Tuning the mean nearest-neighbour distance of Co6WMo (P-6m2) by pressure

Calculations with PBE in VASP were used to locate the pressure at which the mean nearest-neighbour distance of Co6WMo (P-6m2) came to 2.4640 Å, within 0.0030 Å. Only the settings 0, 5, 10, 15 and 20 GPa were available for the calculations.

The first run, at 0 GPa, gave 2.4963 Å.

The next step followed from the fact that pressure usually brings the atoms closer together. Given that the value so far was too high, 10 GPa was evaluated and produced 2.4658 Å.

The target of 2.4640 Å was thus met within the tolerance, and no further runs were made.